# Screening crystals that contain beryllium for a given mean nearest-neighbour distance

This section searches 10 crystals that contain beryllium for a mean nearest-neighbour distance of 2.1777 Å within 0.0300 Å, calculating one candidate after another with PBEsol in VASP 6.6.1.

For every candidate the mean atomic mass is available in advance:

```
candidate      structure  mean atomic mass (u)
Be2Cd4Te5Se         Pmm2                  98.7
MgZn2BeTe4          P3m1                  84.3
TiBe           CsCl type                  28.4
BeSiN2              P3m1                  16.3
BeF2              P6_222                  15.7
Be2InCuS4          I-42m                  40.6
Be5CdSb4           P-42m                  64.5
BeSe         zinc blende                  44.0
BeSe           NiAs type                  44.0
Mg3BeO4            I-42m                  18.2
```

In earlier results for crystals that contain beryllium, the mean nearest-neighbour distance mostly rises with the mean atomic mass: a higher mean atomic mass goes with a larger mean nearest-neighbour distance. The candidates are chosen accordingly.

The first candidate is Be2Cd4Te5Se, with a mean nearest-neighbour distance of 2.6025 Å. Too high. Next: Be5CdSb4, with a lower mean atomic mass (64.5 u). Result: 2.4957 Å. The result exceeds the target. The next candidate has a lower mean atomic mass: Be2InCuS4 (40.6 u), giving 2.1908 Å. This is the crystal sought. The search is complete after three runs.